## Control of the pressure to set the lattice parameter c of S (P3_221)

Objective: the pressure at which S (P3_221) has a lattice parameter c of 4.5219 Å, to within 0.0040 Å. Method: revPBE+D3 as implemented in SIESTA 5.4.2. Calculations are available only at the following settings: 0, 1.5, 3 and 4.5 GPa.

An initial run at 0 GPa gives 4.4950 Å.

With the first result, obtained at the end of the range, lying below the target, the remaining candidates all lie on one side. 3 GPa follows and yields 4.5339 Å.

A linear fit to the two most recent results places the target near 2.1 GPa. At 1.5 GPa, the nearest setting available, the result is 4.5144 Å.

The target of 4.5219 Å falls between the results of the adjacent settings 1.5 GPa and 3 GPa, and neither result lies within the tolerance, so no setting qualifies. The best available is 1.5 GPa, giving 4.5144 Å. Interpolating linearly gives an estimate of about 2.1 GPa.